Which of 10 crystals of three elements has a maximum zone-centre phonon frequency without LO shift of 728.8 cm⁻¹, give or take 20.0 cm⁻¹? To answer this, we calculate the maximum zone-centre phonon frequency without LO shift of one candidate after another, using PBE+D3(BJ) in VASP 6.6.1. The following table shows the volume per atom for each candidate, as obtained in earlier calculations.

<table>
<tr><th>candidate</th><th>volume per atom (Å³)</th></tr>
<tr><td>MgIn2Se4 (spinel)</td><td>25.8</td></tr>
<tr><td>Hf3Se2S4 (C2/m)</td><td>22.5</td></tr>
<tr><td>TiPBr (Pmmn)</td><td>21.4</td></tr>
<tr><td>MgSn3O4 (P4mm)</td><td>17.2</td></tr>
<tr><td>Re2SeS3 (P3m1)</td><td>17.4</td></tr>
<tr><td>MgZnO2 (P3m1)</td><td>12.0</td></tr>
<tr><td>SiCO4 (Cmmm)</td><td>7.7</td></tr>
<tr><td>TiAsCl (P3m1)</td><td>20.4</td></tr>
<tr><td>WTeS (P-6m2)</td><td>20.5</td></tr>
<tr><td>GaBP2 (R3m)</td><td>15.6</td></tr>
</table>

The choice of candidates is guided by earlier results for crystals of three elements, in which a larger volume per atom mostly comes with a lower maximum zone-centre phonon frequency without LO shift.

As a first candidate we take MgSn3O4, which gives 628.1 cm⁻¹.

That falls short of the target, so we move to GaBP2, which has a smaller volume per atom of 15.6 Å³. The calculation gives 728.0 cm⁻¹.

With this result the search is over, because this crystal is the one being sought.